Setting the density of NiCu2Sn (Amm2) by varying the biaxial strain in the (001) plane

Calculations with PBEsol in VASP 6.6.1 are used to find the biaxial strain in the (001) plane at which the density of NiCu2Sn (Amm2) equals 9.426 g/cm³ within 0.020 g/cm³. Only the settings -2, -1, 0, +1 and +2 % are available for calculation, and no values in between can be run.

First, +2 %: the run gives 9.330 g/cm³.

It is known that stretching a crystal usually lowers its density. Because the current value is too low, the next run used 0 % and obtained 9.507 g/cm³.

Drawing a straight line through the last two results puts the target near +0.9 %. The run at +1 %, the nearest setting, gives 9.423 g/cm³.

Since the result is within the tolerance, the search ends.

For reference, the runs described so far are listed below in the order of their execution.

| strain (%) | density (g/cm³) |
|---|---|
| 2 | 9.330 |
| 0 | 9.507 |
| 1 | 9.423 |